Goal: a maximum zone-centre phonon frequency without LO shift of 246.3 cm⁻¹, with a tolerance of 30.0 cm⁻¹. Candidates: 14 crystals that contain cadmium. Method: PBE in VASP 6.6.1, one crystal per run. The volume per atom of every candidate is known from earlier calculations and listed below.

| candidate | structure | volume per atom (Å³) |
|---|---|---|
| CdPbH4 | P4/mmm | 12.759 |
| BeCdTeSe | Pmm2 | 25.899 |
| TlCdCl3 | cubic perovskite | 29.022 |
| ZrCd3 | Cu3Au type | 21.695 |
| ZnCdSeS | Pmm2 | 24.720 |
| ZnCdO2 | R3m | 14.607 |
| BaCdSO | R3m | 22.587 |
| Ca2CdHgS4 | P3m1 | 28.950 |
| LiCdPO4 | I-4 | 13.769 |
| ZnCd2HgS4 | P3m1 | 24.806 |
| ZnCdTe2 | R3m | 32.816 |
| CdSnSb2 | R3m | 36.324 |
| ZnCd3HgTe5 | R3m | 34.996 |
| Zn2CdNi | P4/mmm | 15.358 |

In earlier results on crystals that contain cadmium, volumes per atom and maximum zone-centre phonon frequencies without LO shift mostly move in opposite directions: a larger volume per atom, a lower maximum zone-centre phonon frequency without LO shift. That guides the choice.

ZnCd2HgS4 comes first, with a maximum zone-centre phonon frequency without LO shift of 306.8 cm⁻¹.

Too high. A crystal with a larger volume per atom comes next: BeCdTeSe, at 25.899 Å³. It gives 450.4 cm⁻¹.

Against the tendency, BeCdTeSe landed further from the target. Clearly volume per atom alone does not decide. To bring the value down, the next candidate has a larger volume per atom: ZnCdTe2 (32.816 Å³). It returns 164.6 cm⁻¹.

Linear estimate from the last two results: a volume per atom near 30.839 Å³. Of the remaining candidates, TlCdCl3, at 29.022 Å³, comes nearest. Result: 232.5 cm⁻¹.

Done in four runs: this crystal is the one that was looked for.